At which strain along [110] under uniaxial stress does the transverse strain of ZrCu (CsCl type) come to 0.45 %, within 0.04 %? We settle this by calculations with EAM in LAMMPS 22 Jul 2025. Calculations are available only at the following settings: -1.6, -0.8, +0.8 and +1.6 %.

The search opens with a run at +1.6 %, which gives -0.43 %. The value so far is too low. Since a crystal that is stretched in one direction usually shrinks across it, the next setting to try is -0.8 %, which gives 0.23 %. Following a straight line through the previous two results leads to about -1.60 %, so the next run is at -1.6 %. It gives 0.44 %. The result lies within the tolerance of the target value, so no further runs are needed.